Out of 12 crystals of three elements, one with a longitudinal speed of sound of 6.361 km/s is wanted, within 0.200 km/s. The longitudinal speed of sound of each candidate is calculated separately, with PBEsol in GPAW. The following table gives the mean atomic mass of every candidate. These values are known beforehand.

```
candidate,mean atomic mass (u)
CuPtSb2 (P-3m1),125.5
ZrNbC2 (P4/mmm),52.0
ZrMoN2 (P4/mmm),53.8
In2TeS (Pmn2_1),97.3
LiFePt2 (P4/mmm),113.2
ZnFe3C (Pm-3m),49.0
TaRuN (P4/nmm),98.7
CaAuSb (half-Heusler),119.6
NbMoGe4 (P4/mmm),79.9
CdHg2Se3 (Cmc2_1),125.1
Ti3MoC4 (I4/mmm),35.9
Al4AsP3 (P-43m),34.5
```

The selection is guided by a trend seen in earlier results for crystals of three elements: a higher mean atomic mass mostly comes with a lower longitudinal speed of sound. A first calculation for Al4AsP3 gives a longitudinal speed of sound of 7.224 km/s. This is too high, so the next candidate has a higher mean atomic mass: ZnFe3C, whose mean atomic mass is 49.0 u. It gives 7.152 km/s. Since the value is too high, the next choice is ZrMoN2, with a higher mean atomic mass of 53.8 u. The result is 7.595 km/s. With ZrMoN2, the value moved away from the target despite the rule of thumb, so the mean atomic mass is not the whole story. The search carries on from here. Since the value is too high, the next choice is NbMoGe4, with a higher mean atomic mass of 79.9 u. The result is 6.337 km/s. That value is close enough to 6.361 km/s, so this crystal is the one sought, found after four runs.